The question is which of 11 antimony-doped crystals has a substitution energy of -1.356 eV, within 0.300 eV. The substitution energy is calculated for one candidate at a time with r2SCAN in the unnamed plane-wave code. For each candidate, the change in volume per atom has already been calculated. The values are as follows.

```
candidate   crystal structure                                                               defect  change in volume (%)
MgZnSiGeO6                 R3                                           Sb-doped, cell of 40 atoms                  6.36
ZrTi2Pb3O9               Cmm2                                           Sb-doped, cell of 30 atoms                  2.95
Li7Pb2                   Cmmm                                           Sb-doped, cell of 36 atoms                 -0.48
Mg2Zn3S5                  R3m                                           Sb-doped, cell of 40 atoms                  1.67
FeGe2                  I4/mcm                                           Sb-doped, cell of 24 atoms                  2.60
Si3Ge2                   C2/m                                           Sb-doped, cell of 40 atoms                  0.93
NiPtIr2Si4                 Pm                                           Sb-doped, cell of 32 atoms                  2.22
YScSi2O7                   C2                                           Sb-doped, cell of 33 atoms                  2.90
GeSn2Te4                  P-1                                           Sb-doped, cell of 35 atoms                  0.34
NaLiSn4As4               P2/m                                           Sb-doped, cell of 30 atoms                  0.08
Zn3HgS4                 P-4m2  Sb-doped, +1.2% biaxial strain in the (001) plane, cell of 32 atoms                  1.85
```

Among antimony-doped crystals, earlier results indicate that a larger change in volume per atom mostly goes with a higher substitution energy. The search uses this as a guide.

The search starts with Sb-doped Si3Ge2, for which the calculation gives 1.023 eV.

The result lies above the target. Moving to a smaller change in volume per atom, the next candidate is Sb-doped Li7Pb2 (-0.48 %), which gives -1.176 eV.

With this result inside the tolerance, the search identifies this crystal as the one sought.